Finding the share of Cd replaced by Hg at which CdO (rock salt) reaches a target lattice parameter a

To find the share of Cd replaced by Hg that brings the lattice parameter a of CdO (rock salt) to 4.7040 Å (tolerance 0.0080 Å), we ran a series of r2SCAN calculations in the unnamed plane-wave code. Only the settings 0, 25, 50, 75 and 100 % are accessible in the present set of runs.

At 100 %, the initial calculation yields 4.8569 Å. 50 % was tried next, because the first run, made at the end of the range of settings, gave a value that was too high and left candidates on one side only. It gave 4.7863 Å. Because the previous step did not go far enough, the next run was at 0 %. It gives 4.7059 Å. The result agrees with the target of 4.7040 Å within the tolerance, so the search stopped here.